## Mean nearest-neighbour distance of Ti3Cu5Mo2 (P3m1) and the pressure required for a given value

At what pressure does the mean nearest-neighbour distance of Ti3Cu5Mo2 (P3m1) reach 2.56 Å, within 0.01 Å? Calculations with PET-OMat-S in UPET 0.3.1 are used to answer this. Results can be obtained at 0, 5, 10 and 15 GPa and at no other setting.

The search begins at 10 GPa, which gives 2.59 Å.

The search has so far produced a value that is too high. Because pressure usually brings the atoms closer together, it proceeds to 15 GPa, where the result is 2.57 Å. This falls within the tolerance of the target, so the search ends.